I ask which of 14 sheets that contain sulfur has an electron affinity of 3.63 eV, within 0.05 eV, and calculate the electron affinity for one candidate at a time with r2SCAN in GPAW. Before these calculations I relaxed the crystal structures with a different method, r2SCAN+D3(BJ). For each candidate, the table gives its band gap from earlier calculations.

| candidate | form | band gap (eV) |
|---|---|---|
| W3MoS8 | single layer | 1.88 |
| NbSeSBr2 | single layer | 1.48 |
| HfS2 | 3 layers | 1.55 |
| GaS | single layer | 2.84 |
| Hf2SnS6 | single layer | 1.45 |
| PtSnS4 | 2 layers | 1.25 |
| GeSnS4 | single layer | 1.73 |
| ZrHfS4 | 2 layers | 1.48 |
| SnS2 | 2 layers | 1.93 |
| Hf2TeSeS2 | 2 layers | 0.30 |
| Pt2SnSe4S2 | 2 layers | 1.47 |
| MnS2 | single layer | 0.81 |
| MoS2 | 2 layers | 1.28 |
| Sn4TeSe4S3 | single layer | 1.02 |

Among sheets that contain sulfur, a larger band gap has mostly gone with a smaller electron affinity in earlier results. I let this guide which candidate to try. I start with Hf2SnS6 and obtain 5.45 eV. The value exceeds the target. Next comes GaS, with a larger band gap of 2.84 eV, and it gives 3.66 eV. So this is the crystal the search was meant to find.